## Adjustment of biaxial strain in the (001) plane for a prescribed in-plane stress of GeSn (Cm)

Sought: the biaxial strain in the (001) plane that gives GeSn (Cm) an in-plane stress of 0.63 GPa, within 0.06 GPa. All runs were made with PET-OMat-S in UPET 0.3.1. No settings other than -1, -0.5, +0.5 and +1 % were considered in the calculations.

The first run, at −0.5 %, gives −0.34 GPa.

The next run used +0.5 %, which gave 0.31 GPa. This setting was chosen on the side indicated by physics, since more stretching needs more tensile stress and the preceding value was too low.

The last two runs, joined by a straight line, place the target at about +0.99 %. At +1 %, the nearest setting available, 0.59 GPa is obtained.

The target 0.63 GPa is thereby reached within the tolerance, and no further runs were made.